Which pressure gives HfI2F2 (Cmmm) a lattice parameter c of 4.1129 Å, within 0.0020 Å? This is determined with vdW-DF-C09 in SIESTA. No settings other than 0, 0.5, 1 and 1.5 GPa are available for runs.

At 0 GPa the result is 4.1262 Å.

The value so far is too high. Since pressure usually shortens the lattice parameters, the next run uses 1 GPa, which gives 4.1014 Å.

A linear estimate through the last two results gives about 0.54 GPa. Nearest available is 0.5 GPa: 4.1137 Å.

This meets the target within the tolerance. The search ends after three runs.

Each run described above appears in the following table, in chronological order.

```
pressure (GPa)   c (Å)
0               4.1262
1               4.1014
0.5             4.1137
```